Among 10 crystals that contain nitrogen, the aim is to find one with an effective electron mass of 0.293 mₑ, within 0.009 mₑ, calculating one candidate at a time with rev-vdW-DF2 in CP2K. All calculations start from structures relaxed earlier with PBE.

Values of the minimum direct gap, known from earlier calculations, are collected below for all candidates.

| candidate | minimum direct gap (eV) |
|---|---|
| HfSi5N8 (Pm) | 2.949 |
| ZnGeN2 (Pna2_1) | 1.696 |
| YAl4GaN6 (Cm) | 2.942 |
| YAl5N6 (C2/m) | 1.869 |
| TaInN2F2 (P-4m2) | 1.167 |
| Al3GaIn2P2N4 (P1) | 1.413 |
| Ge3N4 (I-43d) | 1.631 |
| ZnSiN2 (Pna2_1) | 3.469 |
| Sc3InN4 (P-43m) | 2.141 |
| InBN2 (P3m1) | 0.770 |

Earlier results for crystals that contain nitrogen show that those with a larger minimum direct gap mostly have a larger effective electron mass. This guides the choice among the candidates. First, HfSi5N8 is calculated, giving an effective electron mass of 0.967 mₑ. Since the value is too high, a crystal with a smaller minimum direct gap is chosen next. This is InBN2, with 0.770 eV, and it gives 0.159 mₑ. According to a linear estimate from the last two results, the target lies at a minimum direct gap of about 1.131 eV. Among those left, TaInN2F2 is nearest (1.167 eV) and gives 0.292 mₑ. With this result inside the tolerance, the search among crystals ends after three runs.